We ask at which pressure the volume per atom of In4As2PN (P-42m) reaches 23.599 Å³, within 0.030 Å³. We answer this with PBEsol calculations in Quantum ESPRESSO 7.5. Calculations are available only at 0, 0.5, 1 and 2 GPa.

Our first run uses 0 GPa and returns 23.771 Å³. The current result is too high. It is known that pressure lowers the volume per atom. This points to 1 GPa, which yields 23.451 Å³.

The last two runs define a straight line. This line meets the target at about 0.54 GPa. We use 0.5 GPa, the nearest available setting, and obtain 23.611 Å³. The target is met at 0.5 GPa, with 23.611 Å³. The search used three runs in total.